**Finding the biaxial strain in the (001) plane that gives Ba2HfTiO6 (P4/mmm) a set band gap**

The task was to find the biaxial strain in the (001) plane that brought the band gap of Ba2HfTiO6 (P4/mmm) to 1.619 eV, within 0.007 eV. Calculations were done with PBE in VASP 6.6.1. Only the settings 0, +1, +2 and +3 % were accessible to the calculations.

At +2 %, the first result was 1.659 eV. Too high, with no direction known from one run: the next run was at +3 % and gave 1.615 eV. This was within the tolerance, and the search ended after two runs.